To see where the maximum zone-centre phonon frequency without LO shift of AlInAsP (R3m) comes to 391 cm⁻¹ within 1 cm⁻¹, I varied the biaxial strain in the (0001) plane and calculated each case with LDA in CP2K. I can't choose the setting freely. The runs can be done at -1.5, -1, -0.5 and 0 % and at no other values.

Starting at -1 %, I got a value of 397 cm⁻¹.

Since the value was too high and one run says nothing about the direction, I checked -0.5 % too and found 391 cm⁻¹.

This is close enough to 391 cm⁻¹, and the search ended with that run.